### Matching a required interlayer binding energy within a set of sheets that contain tellurium

This record covers a search among 12 sheets that contain tellurium for an interlayer binding energy of 0.1729 J/m² within 0.0100 J/m². The interlayer binding energy of each candidate was calculated individually, using PET-MAD-S 1.6+D3(BJ) in UPET 0.3.1. Earlier calculations had given the following values of layer spacing for the candidates.

| candidate | form | layer spacing (Å) |
|---|---|---|
| BiSbTeSe2 | turned 180°, Se over Se | 10.817 |
| WTeSe | parallel, Te over a hollow | 6.862 |
| GaInTe2 | turned 180°, Te over a hollow | 8.521 |
| MoTeSe | parallel, Se over a hollow | 6.718 |
| SbAsTeSe2 | parallel, Se over As | 9.746 |
| Ga2TeSe | parallel, Se over a hollow | 8.245 |
| BiSbTe3 | turned 180°, Te over Te | 11.563 |
| InTe | turned 180°, Te over In | 8.890 |
| ScSbTeSe2 | parallel, Te over Sb | 9.880 |
| Sc2Te2Se | parallel, Te over Te | 9.913 |
| Sb2TeSe2 | parallel, Se over Se | 9.852 |
| Bi2Te2Se | parallel, Te over Se | 10.219 |

Among sheets that contain tellurium, earlier data showed layer spacing and interlayer binding energy mostly moving in opposite directions: a larger layer spacing usually meant a lower interlayer binding energy. Candidates were picked accordingly.

1. A first calculation for MoTeSe returned 0.4292 J/m².
2. The value was above the target. BiSbTe3 followed, with a larger layer spacing of 11.563 Å, and yielded 0.1777 J/m².

This crystal fulfilled the target, 0.1729 J/m², and the search ended after two runs.